The effective electron mass of 12 crystals of space group I-4m2 is calculated one by one with PBEsol in VASP 6.6.1 until one comes within 0.02 mₑ of 0.68 mₑ.

The following table lists the minimum direct gap of each candidate, taken from earlier calculations.

| candidate | minimum direct gap (eV) |
|---|---|
| Sc5Al2InN8 | 2.3 |
| GeSnO4 | 1.8 |
| Sc3Si2N3O4 | 2.3 |
| LaTi2TaO8 | 2.7 |
| Al2InP2N | 0.3 |
| Zn3Te2S | 1.0 |
| La3Ti2N3O4 | 0.9 |
| Zn2BeSeS2 | 2.3 |
| Al2InSb2As | 0.3 |
| LaMg2TaN4 | 0.5 |
| Mg2ZnTe3 | 1.8 |
| Zn5Te3Se2 | 1.0 |

The search is guided by earlier results for crystals of space group I-4m2, in which those with a larger minimum direct gap mostly also have a larger effective electron mass.

For the first candidate, Zn5Te3Se2, the calculated effective electron mass is 0.08 mₑ.

The result is too low. Turning to a larger minimum direct gap, the next candidate is LaTi2TaO8 (2.7 eV), which gives 1.05 mₑ.

The result is too high. Turning to a smaller minimum direct gap, the next candidate is GeSnO4 (1.8 eV), which gives 0.23 mₑ.

This is below the target, and Sc3Si2N3O4 is chosen next for its larger minimum direct gap of 2.3 eV. It yields 0.67 mₑ.

This matches the target of 0.68 mₑ, so the search stops with this crystal.